We calculate the ionisation energy of 11 films with (111) faces one after the other with PBE in GPAW, until a value lies within 0.200 eV of 4.473 eV.

Earlier calculations give the mean nearest-neighbour distance of each candidate, listed below.

| candidate | crystal structure | film | mean nearest-neighbour distance (Å) |
|---|---|---|---|
| CdF2(111) | fluorite | 15.9 Å | 2.37 |
| Mg2Sn(111) | antifluorite | 11.8 Å | 2.89 |
| Li4Cu2Te3(111) | – | 11 Å, Cu at the surface | 2.74 |
| Li4In2Te3(111) | – | 11 Å, In at the surface | 2.92 |
| Rb2TiCl6(111) | Fm-3m | 11.8 Å | 2.62 |
| Si3F(111) | – | 10 Å, H-capped, F at the surface | 2.00 |
| Cs2TeCl6(111) | Fm-3m | 18.7 Å | 2.83 |
| Na2Li4Te3(111) | – | 11 Å, Na at the surface | 2.85 |
| AlCu3(111) | Cu3Au type | 4.3 Å | 2.61 |
| BaF2(111) | fluorite | 14.5 Å | 2.68 |
| Cu2O(111) | Pn-3m | 7.4 Å | 1.87 |

Within films with (111) faces, earlier results link a larger mean nearest-neighbour distance to a lower ionisation energy in most cases. Candidates are chosen with this in mind. For Cs2TeCl6(111), the first candidate, the ionisation energy comes out at 6.147 eV. To bring the value down, Li4In2Te3(111) is chosen for its larger mean nearest-neighbour distance of 2.92 Å. It yields 4.439 eV. This crystal fits the requirement within the tolerance, which completes the search after two runs.